Which of 10 crystals that contain nitrogen has a minimum direct gap of 2.6 eV, within 0.1 eV? The minimum direct gap is calculated with PBEsol in CP2K, one candidate at a time. The structures used here are those obtained by relaxation with PBE.

Listed below is the mean atomic mass, already available, for each candidate.

```
candidate         mean atomic mass (u)
Si2GeN4 (Pm)                      26.4
Ge2N2O (Cmc2_1)                   37.9
ZrSi5N8 (Pm)                      24.6
Sc2Al3BN6 (P3m1)                  22.1
ZrTiN2O (Cc)                      36.6
ZrSi2N4 (Cc)                      29.1
Y2AlGa2N5 (I4mm)                  41.4
Sc2InN3 (Immm)                    41.1
AlNO4 (P3_121)                    17.5
Y6ScGaN8 (C2/m)                   47.5
```

Among crystals that contain nitrogen, a higher mean atomic mass has mostly gone with a smaller minimum direct gap in earlier results. The choice of candidates follows this.

ZrTiN2O is calculated first and gives a minimum direct gap of 1.8 eV. This is too low, so a crystal with a lower mean atomic mass is next: ZrSi2N4, with 29.1 u. It gives 1.8 eV. The value lies below the target. Next comes ZrSi5N8, which has a lower mean atomic mass, namely 24.6 u, and gives 2.6 eV. The result matches the target of 2.6 eV within the tolerance. This crystal is the one looked for.